Search among crystals of space group P6_3/mmc for a prescribed effective hole mass

The search covers 9 crystals of space group P6_3/mmc, with the aim of finding an effective hole mass of 0.20 mₑ (tolerance 0.02 mₑ). Candidates were calculated one after another with r2SCAN+D3(BJ) in VASP 6.6.1.

The table below lists the minimum direct gap of each candidate as known from earlier calculations.

```json
[
  {"candidate": "InS", "minimum direct gap (eV)": 1.30},
  {"candidate": "MoSe2", "minimum direct gap (eV)": 1.50},
  {"candidate": "GaS", "minimum direct gap (eV)": 2.29},
  {"candidate": "InTe", "minimum direct gap (eV)": 0.80},
  {"candidate": "WSe2", "minimum direct gap (eV)": 1.61},
  {"candidate": "GaInS3", "minimum direct gap (eV)": 0.43},
  {"candidate": "WS2", "minimum direct gap (eV)": 1.90},
  {"candidate": "InSe", "minimum direct gap (eV)": 0.87},
  {"candidate": "MoS2", "minimum direct gap (eV)": 1.75}
]
```

Within crystals of space group P6_3/mmc, earlier results link a larger minimum direct gap to a larger effective hole mass in most cases. The candidates were chosen on this basis.

The first candidate is WS2, with an effective hole mass of 0.64 mₑ.

This is above the target, so a crystal with a smaller minimum direct gap was chosen next: InSe, whose minimum direct gap is 0.87 eV. It gives 0.23 mₑ.

The linear estimate from the last two results is a minimum direct gap of about 0.79 eV. The closest remaining candidate is InTe, with 0.80 eV, and it yields 0.19 mₑ.

The result matches the target of 0.20 mₑ within the tolerance, so this is the crystal sought.